**Finding the biaxial strain in the (100) plane that gives HfO2 (P4_2/nmc) a target in-plane stress**

Using PBEsol in the unnamed plane-wave code, we looked for the biaxial strain in the (100) plane at which the in-plane stress of HfO2 (P4_2/nmc) equals 3.010 GPa to within 0.700 GPa. The settings open to us are -2.4, -1.2, +1.2 and +2.4 %, and no runs are possible in between.

Starting from -2.4 %, the result is -8.315 GPa. Our current value is too low. Physics points the way here: more stretching needs more tensile stress. Following that, we moved to -1.2 % and obtained -3.889 GPa. The linear estimate from the last two runs is about +0.7 %. The closest setting we can use is +1.2 %, which yields 3.336 GPa. That is close enough to the target of 3.010 GPa, and no further runs are needed.

Taken together, the calculations above make up the following sequence of runs.

| strain (%) | in-plane stress (GPa) |
|---|---|
| -2.4 | -8.315 |
| -1.2 | -3.889 |
| 1.2 | 3.336 |